## Searching crystals with the zinc-blende structure for a chosen density

Which of 9 crystals with the zinc-blende structure has a density of 5.86 g/cm³, within 0.10 g/cm³? To find out, the density is calculated with PBEsol+D3 in GPAW, one candidate at a time.

What is known in advance is the mean atomic mass of each candidate, given in the following table.

```
candidate  mean atomic mass (u)
HgTe                      164.1
ZnO                        40.7
SiC                        20.0
AlAs                       51.0
BeTe                       68.3
ZnSe                       72.2
SnC                        65.4
ZnS                        48.7
ZnTe                       96.5
```

Among crystals with the zinc-blende structure, a higher mean atomic mass has mostly gone with a higher density in earlier results, and the search uses this to pick candidates.

1. We begin with ZnS. Its density comes out as 4.33 g/cm³.
2. The result lies below the target. We move to a crystal with a higher mean atomic mass, ZnSe (72.2 u), and get 5.53 g/cm³.
3. Since the result is too low, the search turns to ZnTe, whose mean atomic mass is higher at 96.5 u. Its result is 5.93 g/cm³.

That matches the target of 5.86 g/cm³ within the tolerance, so the search ends with this crystal.